**Band gap of GaAlP2 (Cm) as a function of biaxial strain in the (010) plane**

The question addressed here is at which biaxial strain in the (010) plane the band gap of GaAlP2 (Cm) comes to 1.386 eV, allowing a deviation of 0.020 eV. Calculations with PBE+D3, run in CP2K 2026.2, are used to answer it. The calculations start from crystal structures that had previously been relaxed with PBE. The settings available for runs are 0, +1, +2 and +3 %, and each run uses exactly one of them.

The first run, at +1 %, gives 1.597 eV. The result is too high, but one run cannot show which way the setting should change, so the next calculation is done at +2 %. It gives 1.483 eV. From a straight line through the previous two points, the target should lie at about +2.9 %. The run at +3 %, the closest setting available, returns 1.373 eV. At +3 % the calculation gives 1.373 eV, close enough to 1.386 eV, and the search ends after three runs.